# Finding a crystal with a chosen heat capacity at 300 K among crystals of space group P-43m

This section describes a search over 13 crystals of space group P-43m. The target is a heat capacity at 300 K of 12.52 J/(K·mol of atoms), with a tolerance of 0.50 J/(K·mol of atoms), and each heat capacity at 300 K is computed with PBEsol in Quantum ESPRESSO, one candidate at a time.

From earlier calculations, the volume per atom of each candidate is already known. The values are listed below.

| candidate | volume per atom (Å³) |
|---|---|
| AlB3N4 | 7.0 |
| B4AsN3 | 7.7 |
| Mg4Ag4Sb3As | 21.9 |
| Mg3HgTe4 | 33.7 |
| Al3BN4 | 9.2 |
| Al4As3P | 22.2 |
| Li4Al4Si3Ge | 17.2 |
| SiC7 | 6.8 |
| Si7Ge | 20.3 |
| Si3C5 | 9.1 |
| ZnBe3Se4 | 18.2 |
| InB3As4 | 17.0 |
| Zn3HgS4 | 20.6 |

For crystals of space group P-43m, earlier calculations show that the heat capacity at 300 K is mostly higher where the volume per atom is larger. We made use of this trend when choosing candidates.

The first candidate is Mg3HgTe4, and its heat capacity at 300 K comes out as 23.75 J/(K·mol of atoms).

Since the value is too high, the next choice is InB3As4, with a smaller volume per atom of 17.0 Å³. Its result is 20.27 J/(K·mol of atoms).

Too high, so we move to a smaller volume per atom. The candidate SiC7 has 6.8 Å³ and gives 9.26 J/(K·mol of atoms).

The next candidate is chosen with a straight line through the last two results, which meets the target at a volume per atom of about 9.8 Å³. This is closest to Al3BN4 (9.2 Å³), which gives 14.33 J/(K·mol of atoms).

A linear estimate from the last two results gives a volume per atom of about 8.3 Å³. The closest remaining candidate is B4AsN3, at 7.7 Å³. It gives 12.72 J/(K·mol of atoms).

This is the crystal we were looking for, so the search ends here.